The task was to find a crystal with a band gap of 4.14 eV, within 0.20 eV, among 10 crystals of three elements. Calculations used LDA in GPAW, one crystal after another. A prior relaxation with r2SCAN supplied the crystal structures.

The mean atomic mass did not need calculating. It was known for all candidates, as follows.

| candidate | structure | mean atomic mass (u) |
|---|---|---|
| LiBiO3 | R-3c | 52.78 |
| AlIn2Sb3 | P3m1 | 103.65 |
| Ti3CN2 | I4/mmm | 30.60 |
| Zr3HfO8 | Amm2 | 48.35 |
| CdWSe4 | Pnc2 | 102.02 |
| Al5InP6 | Cm | 36.30 |
| Si5GeN8 | Cc | 23.22 |
| ZnAgN | half-Heusler | 62.42 |
| MgCd3S4 | I-42m | 61.22 |
| InAlSb2 | R3m | 96.33 |

For crystals of three elements, earlier data linked mean atomic mass and band gap. A higher mean atomic mass mostly came with a smaller band gap. That guided which candidate we tried.

First came Ti3CN2. Its band gap was 0.00 eV. The result was below the target. We chose Si5GeN8, whose mean atomic mass was lower at 23.22 u. It gave 4.25 eV. This was the one. It met the target of 4.14 eV, and the search ended after two runs.